The question here is at which thickness of a film with (10-10) faces the surface energy of NiBi (NiAs type) reaches 0.777 J/m², within 0.001 J/m². We answer it with calculations using PET-OMat-S in UPET. Calculations are available only at the following settings: 3.6, 7.1, 10.7 and 14.2 Å.

At 7.1 Å, the first run gives 0.741 J/m². That is too low, and one run alone does not show which way to go, so a second run is made at 3.6 Å. It gives 0.626 J/m². The value moved in the wrong direction. A run on the other side, at 10.7 Å, gives 0.775 J/m². The step helped but did not reach the target, so we continue in the same direction to 14.2 Å. The result is 0.777 J/m². With this result the target of 0.777 J/m² is met, and the search ends.